Among 13 crystals of space group Pmc2_1, we look for one whose transverse speed of sound equals 3.55 km/s to within 0.06 km/s. The transverse speed of sound is calculated with PET-OMAD-S in UPET 0.3.1, one candidate after another. The table below gives the volume per atom of every candidate, taken from earlier calculations.

| candidate | volume per atom (Å³) |
|---|---|
| HfWO5 | 16.869 |
| PdPtSi2 | 14.713 |
| Nb3BC | 11.973 |
| TiVGa5 | 15.426 |
| AlTlPN | 18.024 |
| InAlN2 | 12.775 |
| ZrPtSi2 | 16.229 |
| GaInN2 | 13.327 |
| Zn3MoN4 | 12.334 |
| PdPtGe2 | 15.995 |
| Al2SbAs | 25.842 |
| VPt2Si3 | 14.084 |
| WSnO5 | 15.822 |

Earlier results for crystals of space group Pmc2_1 show that those with a larger volume per atom mostly have a lower transverse speed of sound, and this guides our choice among the candidates.

Our first choice is PdPtGe2, for which we obtain 2.09 km/s.

As the last result is too low, we pick Nb3BC, whose volume per atom of 11.973 Å³ is smaller, and find 4.31 km/s.

By a linear estimate from the last two results, the target should lie at a volume per atom of about 13.350 Å³. The candidate left that comes nearest is GaInN2, with 13.327 Å³, and its result is 3.29 km/s.

If we draw a straight line through the last two results, the target falls at a volume per atom of roughly 12.982 Å³. The closest remaining candidate is InAlN2, at 12.775 Å³, which yields 3.72 km/s.

So the search comes to an end without finding the crystal. If the guiding rule holds, its volume per atom ought to lie between 12.775 Å³ and 13.327 Å³, and the results gathered so far agree with that, but no candidate we have not yet tried has a volume per atom in this range. The closest value we obtained was 3.72 km/s, for InAlN2.